# How the pressure is chosen to give Lu2Ge2O5 (P-3m1) a wanted effective hole mass

The task is to find the pressure at which Lu2Ge2O5 (P-3m1) has an effective hole mass of 1.478 mₑ, within 0.007 mₑ. For this, calculations are made with PBEsol in CP2K. For this question, the settings at which runs can be carried out are 0, 2, 4 and 8 GPa, and no others.

A value of 1.540 mₑ is found in the first run, which is made at 0 GPa. A value that is too high was found at the first setting, which lies at the edge of the available range. All remaining candidates are on one side of it. 4 GPa is therefore chosen, and the result is 1.438 mₑ. A linear estimate from the last two runs puts the target at about 2.4 GPa. Since the nearest setting that can be used is 2 GPa, the next run is made there. It gives 1.476 mₑ. The difference from the target, 1.478 mₑ, is now within the tolerance, so the search can be ended.